This search targets an ionisation energy of 7.647 eV, within 0.100 eV, among 16 films that contain gallium. Each candidate is calculated separately with LDA in SIESTA. Before the calculations, each crystal structure was relaxed with PBE.

The candidates and their band gap, as obtained in earlier calculations, are:

| candidate | crystal structure | film | band gap (eV) |
|---|---|---|---|
| Al3Ga2Sb4As(100) | Imm2 | 4.3 Å | 0.83 |
| Ga2AsP(11-20) | R3m | 8.0 Å | 1.14 |
| Ga2Ge2O7(001) | C2/c | 13.9 Å | 2.49 |
| GaAlN2(11-20) | P3m1 | 7.9 Å | 2.07 |
| AlGa2SbAs2(010) | Cm | 6.3 Å | 0.23 |
| MgGaInO4(11-20) | R3m | 6.8 Å | 1.58 |
| Ga5As4P(11-20) | R3m | 4.0 Å | 1.63 |
| Ga2Se3(010) | Cc | 12.0 Å | 1.15 |
| Al2GaAs3(100) | Imm2 | 8.1 Å | 1.14 |
| Ga3SbAsP(11-20) | P3m1 | 8.2 Å | 0.94 |
| Al2GaSb3(11-20) | P3m1 | 8.8 Å | 0.77 |
| Ga3InSb4(11-20) | R3m | 8.9 Å | 0.59 |
| AlGaO3(100) | C2/m | 17.7 Å | 2.85 |
| GaInAs2(11-20) | R3m | 6.3 Å | 0.44 |
| Ga3InN4(010) | Cm | 8.3 Å | 1.04 |
| Al2GaInN4(010) | Cm | 6.5 Å | 1.61 |

Prior data on films that contain gallium link a larger band gap with a higher ionisation energy in most cases. This relation directs the search. The first candidate is Al2GaInN4(010), with an ionisation energy of 5.872 eV. Since the value lies below the target, we choose Ga2Ge2O7(001), a crystal with a larger band gap (2.49 eV). It returns 7.578 eV. No further candidates need to be examined, since this crystal meets the tolerance.